# The biaxial strain in the (001) plane at which NaCl (rock salt) attains a prescribed volume per atom

Calculations with PET-OMAD-S in UPET are used to find the biaxial strain in the (001) plane at which the volume per atom of NaCl (rock salt) matches 21.83 Å³, with a tolerance of 0.09 Å³. Runs were possible at -2.4, -1.2, 0, +1.2 and +2.4 % only, and the discussion below is confined to these settings.

A first run is made at 0 %, yielding 22.08 Å³. At -2.4 %, the calculation gives 21.23 Å³. This setting was selected because the preceding value was too high and because stretching a crystal usually gives it more volume. Drawing a straight line through the two most recent results, the target would be met at approximately -0.7 %. The calculation is therefore made at -1.2 %, the nearest available setting, and gives 21.65 Å³. It follows that none of the available settings satisfies the criterion. The target of 21.83 Å³ lies between the values obtained at -1.2 % and 0 %, two neighbouring settings, but each deviates by more than the tolerance. The smaller deviation belongs to -1.2 %, at 21.65 Å³. By linear interpolation, the target would be reached at approximately -0.7 %.

For reference, the following table lists every run in the sequence in which it was performed.

| strain (%) | volume per atom (Å³) |
|---|---|
| 0 | 22.08 |
| -2.4 | 21.23 |
| -1.2 | 21.65 |